This section searches for the biaxial strain in the (001) plane that brings the density of CaTe (rock salt) to 4.43 g/cm³, to within 0.01 g/cm³, using PBEsol calculations in Quantum ESPRESSO 7.5. Runs are possible at -1, 0, +1 and +2 %, and not at any setting in between.

The first run, at 0 %, gives 4.47 g/cm³.

It is known that stretching a crystal usually lowers its density. As the value obtained so far is too high, the search moves to +1 %, and the result there is 4.40 g/cm³.

The target of 4.43 g/cm³ falls between the results for 0 % and +1 %, which are adjacent settings, and neither result is close enough. Of the two, +1 % comes nearest with 4.40 g/cm³. Interpolating linearly, the target would be met at roughly +0.6 %.